# Finding the biaxial strain in the (001) plane that gives Al5Cu3Pt2 (P4/mmm) a chosen density

For Al5Cu3Pt2 (P4/mmm), the density is to be brought to 8.43 g/cm³ within 0.01 g/cm³ by choosing the biaxial strain in the (001) plane. Runs use PET-OMat-S in UPET. The choice is restricted to -1.5, -0.75, 0, +0.75 and +1.5 %.

First run at 0 %: the result is 8.51 g/cm³. The value so far is too high. Since stretching a crystal usually lowers its density, the next setting is +0.75 %, on the side this points to. It gives 8.45 g/cm³. The last step went the right way but not far enough. Next is +1.5 %, which gives 8.39 g/cm³. No available setting reaches 8.43 g/cm³ within the tolerance. The target sits between the neighbouring settings +0.75 % and +1.5 %, and a straight line between their results meets it at about +1.00 %. The nearer of the two is +0.75 %, which gives 8.45 g/cm³.